### Pressure needed for a chosen lattice parameter a in Mg2TiO4 (spinel)

Question: at which pressure does the lattice parameter a of Mg2TiO4 (spinel) come to 8.3354 Å, within 0.0080 Å? I answer it with PET-OMAD-S calculations in UPET. Only 0, 2.5, 5, 7.5 and 10 GPa can be computed, so I stay with those.

I start at 0 GPa. It gives 8.3799 Å. So far the result is too high. I know that pressure usually shortens the lattice parameters. That points to 5 GPa, and there I got 8.2963 Å. From a straight line through the last two runs: about 2.7 GPa. Next run at 2.5 GPa, the closest I can use. Result: 8.3358 Å. That meets the target of 8.3354 Å, and I end the search.

For reference, I list the runs above in chronological order.

\begin{tabular}{lr}
\hline
pressure (GPa) & a (Å) \\
\hline
0 & 8.3799 \\
5 & 8.2963 \\
2.5 & 8.3358 \\
\hline
\end{tabular}